Question: at which biaxial strain in the (010) plane does the in-plane stress of V2ZnO6 (C2) reach -1.06 GPa, within 0.10 GPa? I answer it with PBE calculations in VASP 6.6.1. I can only run the calculations at -1.5, -0.75, +0.75 and +1.5 %.

First run at -0.75 %: -0.52 GPa.

The value so far is too high. Since more stretching needs more tensile stress, I moved to -1.5 %, which gives -1.06 GPa.

Close enough to -1.06 GPa. I stop the search after two runs.